### Searching single layers that contain selenium for a target electron affinity

The question here is which of 12 single layers that contain selenium has an electron affinity of 4.15 eV, within 0.05 eV. We calculate the electron affinity for one candidate at a time, using PBE0@PBE in GPAW 26.7.0. All structures used here were first relaxed with r2SCAN.

For each candidate, the band gap from earlier calculations is listed here.

| candidate | band gap (eV) |
|---|---|
| CdMoSeO6 | 5.790 |
| ZrHf3Se5S3 | 2.168 |
| WSe2 | 2.648 |
| Al3Se2S | 3.377 |
| Sn3Se4S2 | 2.319 |
| In2SeS | 3.055 |
| ZrHf3SeS7 | 2.704 |
| AlSe | 3.356 |
| ZrHf3Se8 | 2.093 |
| PtSnSe4 | 2.197 |
| Al2GaIn3Te2Se4 | 2.977 |
| ZrHf3Se6S2 | 2.159 |

In single layers that contain selenium, as earlier results show, the electron affinity mostly decreases as the band gap becomes larger. This served as our guide in the search.

First we calculate ZrHf3Se8 and obtain 4.32 eV. Since the value is too high, the next choice is PtSnSe4, with a larger band gap of 2.197 eV. Its result is 4.18 eV. This is within the tolerance of the target value, so this crystal is the one we wanted and no further candidates need to be checked.